The aim of this search is to identify, among 13 crystals of space group Cm, one whose formation energy equals -1.91 eV/atom to within 0.10 eV/atom. Each candidate was calculated individually with SevenNet at the SevenNet-0+D3(BJ) level.

For reference, the values of volume per atom obtained in earlier calculations are summarised below for all candidates.

```
candidate     volume per atom (Å³)
AlGaO3                      10.081
In2Sb2Te3Se3                28.258
AlGaSe3                     22.155
TaInBiSbO8                  13.529
Bi3SbTe4Se2                 31.194
GaAlSb2                     29.037
TaNbGa2O8                   12.749
AlGaS3                      18.771
LaYSc3BiO9                  13.189
LaSc3Bi2O9                  13.467
BiSb3Te3S3                  27.931
ScGa2InO6                   12.177
W2Mo2Se3S5                  18.159
```

Earlier results for crystals of space group Cm show that those with a larger volume per atom mostly have a higher formation energy, and this trend was used to guide the choice of candidates.

The first candidate is AlGaO3, for which the formation energy comes out at -2.53 eV/atom. The value lies below the target. The next candidate, TaInBiSbO8, has a larger volume per atom of 13.529 Å³ and yields -1.88 eV/atom. This is the crystal sought, identified after two runs.